The task was to find a crystal with a volume per atom of 29.32 Å³, within 0.70 Å³, among 10 crystals that contain indium. Calculations used SevenNet-0+D3(BJ) in SevenNet 0.13.0, one crystal after another.

Each candidate came with a known mean atomic mass, shown below.

<table>
<tr><th>candidate</th><th>mean atomic mass (u)</th></tr>
<tr><td>GaIn3Se4 (Pm)</td><td>91.3</td></tr>
<tr><td>AlInCdO4 (R3m)</td><td>45.5</td></tr>
<tr><td>InSbTeSe2 (R3m)</td><td>104.4</td></tr>
<tr><td>TaInBiSbO8 (Cm)</td><td>62.9</td></tr>
<tr><td>GaIn3Se4 (Cm)</td><td>91.3</td></tr>
<tr><td>GaInO3 (Cm)</td><td>46.5</td></tr>
<tr><td>GaInSb2 (P-4m2)</td><td>107.0</td></tr>
<tr><td>NbInO4 (P2/c)</td><td>45.3</td></tr>
<tr><td>GaInTeSe (P-6m2)</td><td>97.8</td></tr>
<tr><td>YIn2Cu3O6 (C2/m)</td><td>50.4</td></tr>
</table>

We relied on a trend seen in crystals that contain indium. Where the mean atomic mass was higher, the volume per atom was mostly larger too. The next candidate was picked on that basis. We started with GaIn3Se4 (Cm). It gave 28.55 Å³. That was too low. So a crystal with a higher mean atomic mass came next: GaInTeSe, with 97.8 u. It gave 29.46 Å³. That result lay within the tolerance. This was the crystal looked for, found after two runs.